**The thickness of a film with (11-20) faces at which NaBiS2 (R-3m) reaches a chosen electron affinity**

This section determines the thickness of a film with (11-20) faces for which NaBiS2 (R-3m) attains an electron affinity of 3.0 eV, to within 0.1 eV, using PBE calculations in the unnamed code. Only the settings 4.1, 8.1, 12.2 and 16.3 Å are available for the runs.

The initial run is made at 4.1 Å and gives 2.7 eV. The search began at one of the two extreme settings, and the value obtained there was too low. This leaves only the settings on a single side as options, and 8.1 Å was run next. It gave 3.0 eV. This is within the tolerance, and the search ends here after two runs.